The task is to find, among 9 crystals that contain gallium, a crystal with a volume per atom of 25.803 Å³, within 0.500 Å³. Candidates are calculated one after another with LDA in SIESTA. For all candidates, the mean atomic mass is known in advance:

\begin{tabular}{lrr}
\hline
candidate & structure & mean atomic mass (u) \\
\hline
Ga4As3P & I-42m & 67 \\
Ga4In2AsP5 & Cm & 62 \\
AlGa2BN4 & Pm & 29 \\
GaAuSe2 & P-6m2 & 106 \\
Ga2RhRu & Heusler & 86 \\
Ga2AsN & P3m1 & 57 \\
AlGa2As3 & Imm2 & 65 \\
AlGaO3 & R32 & 29 \\
Al2GaInP4 & Amm2 & 45 \\
\hline
\end{tabular}

For crystals that contain gallium, earlier results indicate that a higher mean atomic mass mostly goes with a larger volume per atom, and the choice of candidates is guided by this.

The calculation for AlGa2BN4, the first candidate, yields 9.444 Å³. Too low. We move to a higher mean atomic mass and take Ga2RhRu, whose mean atomic mass is 86 u. The result is 13.147 Å³. The result falls short of the target. The next candidate therefore has a higher mean atomic mass: GaAuSe2 (106 u), which gives 25.563 Å³. With this value the target of 25.803 Å³ is met within the tolerance, and this crystal is taken as the one sought.